Here's a search through 12 crystals of space group R3 that contain tin for a lattice parameter a of 7.2617 Å (tolerance 0.0800 Å). Each lattice parameter a is a PBE calculation in SIESTA, done one candidate at a time. Known mean atomic mass for all candidates:

\begin{tabular}{lr}
\hline
candidate & mean atomic mass (u) \\
\hline
ZnCdSn2O6 & 51.1 \\
MgTiCdSnO6 & 39.9 \\
CuAuSn2 & 124.5 \\
Ru4Si3Sn & 75.9 \\
Zn2GeSnO6 & 41.8 \\
Mg2GeSnO6 & 33.6 \\
Cd2GeSnO6 & 51.2 \\
Mg2SiSnO6 & 29.1 \\
TiCd2SnO6 & 48.7 \\
Ru4Ge3Sn & 92.6 \\
NiAuSn2 & 123.3 \\
CoAuSn2 & 123.3 \\
\hline
\end{tabular}

What helps here is that, in earlier results for crystals of space group R3 that contain tin, a higher mean atomic mass has mostly come with a larger lattice parameter a. So the mean atomic mass can guide which one to check.

I started with Cd2GeSnO6, which gives 5.5233 Å. Too low. Moving to a higher mean atomic mass, the next candidate is NiAuSn2 (123.3 u), which gives 7.2920 Å. It's within the tolerance, so this is the one. Total: two runs.